For Mg2GaAgTe4 (I-42m) I wanted the strain along [001] under uniaxial stress at which the volume per atom reaches 31.69 Å³, within 0.01 Å³. I searched for it with TM calculations in VASP 6.6.1. Runs can be done at 0, +1.5, +3 and +4.5 % and at no other setting.

My first run was at 0 %. It gave 31.48 Å³.
At this point the result was too low. It is known that stretching a crystal usually gives it more volume, and that told me which side to search on. The next setting was +1.5 %, with a result of 31.59 Å³.
The last two runs put the target at about +2.9 % on a straight line. At +3 %, the nearest available setting, I got 31.69 Å³.
Since this lies within the tolerance, no further runs were needed. The search took three runs in total.